We determine the strain along the line at right angles to a shortest lattice vector under uniaxial stress at which the minimum direct gap of AlCuTe2 (single layer) reaches 1.68 eV to within 0.03 eV, using HSEsol calculations performed with VASP. Structural relaxation preceded the present calculations and was carried out with PBEsol. Runs could be performed exclusively at 0, +1.5, +3 and +6 %, and no intermediate settings were considered.

At 0 %, the first result is 2.00 eV. A result that is too high at the outermost setting leaves only one direction open. The subsequent run therefore used +3 %, for which the value was 1.67 eV. This falls within the tolerance, and the search is accordingly concluded. An interpolation between the calculated points places exactly 1.68 eV at about +2.91 %.